The strain along [001] under uniaxial stress at which the transverse strain of CoNi3B2 (Fmm2) reaches 0.6 %, within 0.1 %, is determined from calculations with PET-OMat-S in UPET 0.3.1. Only the settings -2, -1, +1 and +2 % could be sampled in the runs.

The initial run is performed at −1 % and gives 0.3 %.

Because a crystal that is stretched in one direction usually shrinks across it, and the current value is too low, the search was moved to −2 %. There, 0.6 % was obtained. This is within the tolerance of the target, 0.6 %, and the search was ended after two runs.